Which of 16 crystals of space group P4/mmm comes to a density of 4.4 g/cm³, within 0.2 g/cm³, was determined through successive LDA calculations in SIESTA 5.4.2, one candidate per run.

The mean atomic mass of each candidate is already known and is listed in the following table.

| candidate | mean atomic mass (u) |
|---|---|
| Pb2SeS | 131.36 |
| ZrCdSeO2 | 62.92 |
| Sr2SO | 55.82 |
| RbHf2AlO6 | 56.54 |
| Al5RuW2 | 75.46 |
| NiIrSi4 | 60.54 |
| ZrZnSeO2 | 53.51 |
| Mn2AlAu | 83.46 |
| Li6BiSb | 46.55 |
| Ba2TiPbO6 | 62.57 |
| YBiCl6 | 63.82 |
| ZrHgSeO2 | 80.56 |
| Ba2ScTaO6 | 59.66 |
| Pd4SiGe | 87.73 |
| ScInN2 | 46.95 |
| TiNb4Ru5 | 92.48 |

The choice was guided by earlier results for crystals of space group P4/mmm, in which a higher mean atomic mass usually accompanied a higher density.

1. The search begins with TiNb4Ru5, which gives 10.2 g/cm³.
2. The value being too high, the search turns to Li6BiSb, which has a lower mean atomic mass (46.55 u). Its calculated value is 4.5 g/cm³.

This crystal is therefore the one that was sought, and the search ended there.